# Searching crystals of three elements for a target band gap

Which of 12 crystals of three elements has a band gap of 4.559 eV, within 0.100 eV? The band gap is calculated with rSCAN in Quantum ESPRESSO for one candidate at a time. The geometries had been optimized with PBEsol prior to the calculations reported here.

For all candidates, the mean atomic mass is already available, as listed below.

| candidate | structure | mean atomic mass (u) |
|---|---|---|
| Au2ICl | P3m1 | 139.07 |
| KAgCl2 | P4/mmm | 54.47 |
| MgSiN2 | Pna2_1 | 20.10 |
| KTaO3 | cubic perovskite | 53.61 |
| ScNbO4 | P-4m2 | 33.64 |
| Ag2BrCl | P4/mmm | 82.77 |
| SrSi6N8 | Imm2 | 24.55 |
| Ag2ICl | P3m1 | 94.52 |
| MgZnO2 | P-6m2 | 30.42 |
| Fe6NiPt | P4/mmm | 73.61 |
| NaAgCl2 | P4/mmm | 50.44 |
| ZnBeS2 | P-4m2 | 34.63 |

Among crystals of three elements, a higher mean atomic mass mostly goes with a smaller value of band gap, according to earlier results. The search makes use of this. The first candidate is NaAgCl2, with a band gap of 1.863 eV. To raise the value, the next candidate is MgSiN2, with a lower mean atomic mass of 20.10 u. Its result is 4.608 eV. With this result the search for a crystal matching 4.559 eV is complete.